**Finding the pressure that gives VW3Se2S6 (P3m1) the wanted density**

The question is at which pressure the density of VW3Se2S6 (P3m1) reaches 7.209 g/cm³, within 0.030 g/cm³. We answer it with r2SCAN+D3(BJ)-ATM calculations in the unnamed plane-wave code. We can only run the calculation at a fixed set of settings, namely 0, 1, 2 and 4 GPa.

So first we try 4 GPa. That gives 7.574 g/cm³.

The current value is too high. It is known that pressure raises the density. Following that, the next setting is 1 GPa, with a result of 7.219 g/cm³. Since this is within the tolerance of the target value, there is no need for another run.